At which strain along [001] under uniaxial stress does the volume per atom of Fe2CoNi8Pt (Amm2) reach 11.075 Å³, within 0.009 Å³? We answer this with EAM calculations in LAMMPS. Runs can be performed at -3.6, -2.4, -1.2 and 0 %, but not at any intermediate setting.

Starting at -2.4 %, we obtain 11.022 Å³. Because stretching a crystal usually gives it more volume, a value that is too low points toward -1.2 %. That run gives 11.080 Å³.

This is within the tolerance, so the search ends here after two runs. An interpolation between runs places exactly 11.075 Å³ near -1.30 %.